I ran r2SCAN in VASP 6.6.1 to find the biaxial strain in the (11-20) plane at which MoSiGe (P3_212) reaches a mean nearest-neighbour distance of 2.586 Å. The tolerance was 0.003 Å. I can only run it at -1.5, -0.75, 0, +0.75 and +1.5 %.

The first run, at 0 %, gives 2.602 Å. The current value is too high. The relevant fact here is that stretching a crystal usually moves its atoms apart. Following it, the next setting is -1.5 %. That run gives 2.566 Å. A linear estimate through the last two runs points to about -0.67 %. -0.75 % is the nearest setting available, and it gives 2.584 Å. That is within the tolerance, so the search stops here.